The biaxial strain in the (10-10) plane at which the volume per atom of GaSb (wurtzite) reaches 27.548 Å³, within 0.080 Å³, is sought by calculations with PBEsol in GPAW 26.7.0. Runs are restricted to -3, -2, -1 and 0 %.

The initial calculation is performed at 0 % and yields 28.504 Å³. Because stretching a crystal usually gives it more volume, and the value so far is too high, the search was moved to -2 %. A value of 27.752 Å³ was found. From a straight line through the two most recent results, the target is expected near -2.5 %. At -3 %, the closest available setting, 27.372 Å³ is obtained. The search ends without a setting being found. The results for -3 % and -2 %, which are neighbours among the available settings, enclose 27.548 Å³, yet both lie outside the tolerance. -3 % comes closest, at 27.372 Å³. By linear interpolation, 27.548 Å³ would be reached at about -2.5 %.